Adjustment of biaxial strain in the (0001) plane to obtain a prescribed mean nearest-neighbour distance for ZnCd2HgS4 (P3m1)

The target is a mean nearest-neighbour distance of 2.461 Å for ZnCd2HgS4 (P3m1), with an accepted deviation of 0.002 Å. The required biaxial strain in the (0001) plane is found from a series of Stillinger-Weber calculations in LAMMPS. Calculations can be performed only at -1.6, -0.8, 0, +0.8 and +1.6 %.

A first calculation at 0 % yields 2.452 Å.

The value obtained so far is too low. Since stretching a crystal usually moves its atoms apart, the next run is made with +0.8 %, which gives 2.461 Å.

This result is accepted as within the tolerance, and the search is concluded.